**How the volume per atom of Ga2PN (P3m1) depends on strain along [11-20] under uniaxial stress: status of the search**

The aim of this search is the strain along [11-20] under uniaxial stress that brings the volume per atom of Ga2PN (P3m1) to 16.239 Å³ within 0.010 Å³. All runs use PBE in VASP. For this question I am limited to the settings -1.5, -0.75, 0, +0.75 and +1.5 %, and I cannot place runs between them.

At 0 % I get 16.111 Å³.

The value so far was too low. Since stretching a crystal usually gives it more volume, I moved to +0.75 %, on the side this points to, and obtained 16.169 Å³.

On a linear estimate through the last two runs, the target lies at about +1.66 %. I used +1.5 %, the nearest available, and obtained 16.236 Å³.

Since this is within the tolerance, no further runs were needed.